### Screening crystals of space group Pm for a given value of volume per atom

This section searches 9 crystals of space group Pm for one whose volume per atom is 13.12 Å³, within 0.60 Å³. Each candidate is calculated in turn with r2SCAN in GPAW 26.7.0.

The mean atomic mass of each candidate is already known and is listed below.

| candidate | mean atomic mass (u) |
|---|---|
| AlGaIn2SbAs3 | 84.11 |
| HfTiSiGe | 81.77 |
| HfTiW2Si4 | 88.30 |
| TaNb2VO10 | 41.26 |
| HfTiMo2Si4 | 66.32 |
| In4SbAsP2 | 89.74 |
| Cs2GeSnCl6 | 66.99 |
| ZnCd3Se4 | 89.81 |
| NbV2CN2 | 39.14 |

Among crystals of space group Pm, a higher mean atomic mass has mostly gone with a larger volume per atom in earlier results, and the search uses this as a guide.

The search starts with HfTiW2Si4, which gives a volume per atom of 14.91 Å³. The result lies above the target. The next candidate therefore has a lower mean atomic mass: AlGaIn2SbAs3, at 84.11 u, which gives 27.05 Å³. For AlGaIn2SbAs3, the value moved away from the target. The mean atomic mass is evidently not the only factor, and the search continues. With the value too high, a candidate with a lower mean atomic mass follows. TaNb2VO10, whose mean atomic mass is 41.26 u, gives 13.46 Å³. The crystal therefore meets the condition, and no further candidates need to be checked.